The aim here is to find the pressure at which the minimum direct gap of MgF2 (rutile) comes to 7.346 eV, within 0.020 eV. Each step is a PBE+D3(BJ) calculation run in GPAW. Calculations are available only at 0, 2, 4 and 6 GPa, so the answer has to be one of these settings.

We begin at 0 GPa and obtain 7.029 eV. Starting from the end of the range gave a value that was too low. That leaves settings on one side only. With 4 GPa the result is 7.277 eV. The linear estimate from the last two runs is about 5.1 GPa. The nearest setting we can use is 6 GPa, giving 7.391 eV. The target of 7.346 eV lies between the results for 4 GPa and 6 GPa, which are neighbouring settings, but neither result is within the tolerance. The closer of the two is 6 GPa, at 7.391 eV. A straight line between them would reach the target at about 5.2 GPa.